# Finding the thickness of a film with (10-10) faces that gives MgS (wurtzite) the wanted minimum direct gap

The question was at which thickness of a film with (10-10) faces the minimum direct gap of MgS (wurtzite) reached 3.972 eV, within 0.030 eV. I answered it with calculations using r2SCAN in GPAW 26.7.0. I was limited to runs at 3.5, 7, 10.5 and 13.9 Å, so no intermediate settings were tried.

Starting at 10.5 Å, I got 3.874 eV. Too low, and one point was not enough to know the direction. A second run at 3.5 Å gave 4.394 eV.

The target was bracketed by the runs at 3.5 Å and 10.5 Å. A run at 7 Å, between those, gave 3.967 eV. Since that was close enough to 3.972 eV, no further runs were needed.

The runs described above, in the order they were made, were as follows:

| thickness (Å) | minimum direct gap (eV) |
|---|---|
| 10.5 | 3.874 |
| 3.5 | 4.394 |
| 7 | 3.967 |